To identify a crystal with a band gap of 1.565 eV (tolerance 0.100 eV) among 12 crystals of space group R3m, candidates were calculated sequentially with HSE06 in VASP 6.6.1. Structures were taken from a prior relaxation with PBE. The mean atomic mass of each candidate is already known and is listed below.

```
candidate  mean atomic mass (u)
ZnHgSeS                      94
AlAuAsI                     106
Cd2SeS                       84
Mg2ZnCdO4                    36
PbZrO3                       69
MgAlGaO4                     26
K2TiWO6                      41
AlAuAsBr                     95
TiGe2SnO6                    41
AlAuAsCl                     84
Hg4Te3Se                    158
CdSnTeS                      98
```

Earlier results for crystals of space group R3m show that those with a higher mean atomic mass mostly have a smaller band gap. This guides the choice of candidates.

The search starts with CdSnTeS, which gives 0.889 eV. Too low. Moving to a lower mean atomic mass, the next run is Cd2SeS (mean atomic mass 84 u), with a result of 1.595 eV. With this result the target of 1.565 eV is met. This is the crystal sought.